We looked among 16 crystals of space group I-4m2 that contain oxygen for one whose bulk modulus came to 122.7 GPa, within 5.0 GPa, calculating one candidate after another with SevenNet-0 in SevenNet 0.13.0. The volume per atom of the candidates had been calculated before, and the values appear in the table below.

\begin{tabular}{lr}
\hline
candidate & volume per atom (Å³) \\
\hline
YTaSiGeO8 & 11.8 \\
Li2ScInO4 & 10.9 \\
SiGeSn2O8 & 11.5 \\
Ti2SiGeO8 & 10.4 \\
CsKBrNO8 & 18.0 \\
ZrHfGe2O8 & 12.0 \\
MgZn4O5 & 12.4 \\
TaVBi2O8 & 15.5 \\
ZrNbSi2O8 & 11.1 \\
Hf2SiSnO8 & 12.2 \\
ZrHfC2O8 & 9.7 \\
LaYP2O8 & 13.2 \\
HfSiGeSnO8 & 11.5 \\
LiFeSnO4 & 11.7 \\
Ca2CrWO8 & 15.1 \\
YScP2O8 & 11.6 \\
\hline
\end{tabular}

For crystals of space group I-4m2 that contain oxygen, earlier results suggested that a larger volume per atom usually meant a lower bulk modulus, so the search followed that lead.

The search began with ZrHfGe2O8, which gave 192.8 GPa.

Too high, and the search moved to a larger volume per atom, choosing TaVBi2O8 (15.5 Å³), which gave 123.5 GPa.

That was close enough to 122.7 GPa, so this crystal was the one the search had been looking for. It took two runs.